To find which of 13 films that contain phosphorus has an ionisation energy of 5.731 eV within 0.030 eV, I calculated the ionisation energy for one candidate at a time with r2SCAN in VASP 6.6.1.

From earlier calculations we already know the mean nearest-neighbour distance of each candidate:

| candidate | crystal structure | film | mean nearest-neighbour distance (Å) |
|---|---|---|---|
| AlInP2(100) | P-4m2 | 14.0 Å | 2.42 |
| Al3As2P(100) | I-4m2 | 8.0 Å | 2.38 |
| Ga3In2As4P(11-20) | R3m | 8.2 Å | 2.45 |
| B6P(0001) | R-3m | 7.9 Å | 1.73 |
| Ga2PN(11-20) | R3m | 3.5 Å | 1.96 |
| LuPO4(110) | I4_1/amd | 9.6 Å | 1.66 |
| GaP(11-20) | wurtzite | 3.8 Å | 2.28 |
| Al4AsP3(010) | Cm | 5.9 Å | 2.35 |
| Ga5Sb2As2P(11-20) | R3m | 6.2 Å | 2.47 |
| Al2In3As3P2(010) | Cm | 8.3 Å | 2.43 |
| In5Sb3P2(100) | Imm2 | 8.9 Å | 2.63 |
| In2SbP(11-20) | P3m1 | 4.4 Å | 2.57 |
| Ga3InAs2P2(010) | Cm | 8.0 Å | 2.39 |

Looking at earlier results for films that contain phosphorus, the ones with a larger mean nearest-neighbour distance mostly show a lower ionisation energy, so the mean nearest-neighbour distance serves as a guide in the choice. Starting with Al2In3As3P2(010), the result is 5.526 eV. Too low. A smaller mean nearest-neighbour distance should help, so Al4AsP3(010) is next, with a mean nearest-neighbour distance of 2.35 Å, and it gives 5.705 eV. So this crystal is the one, found after two runs.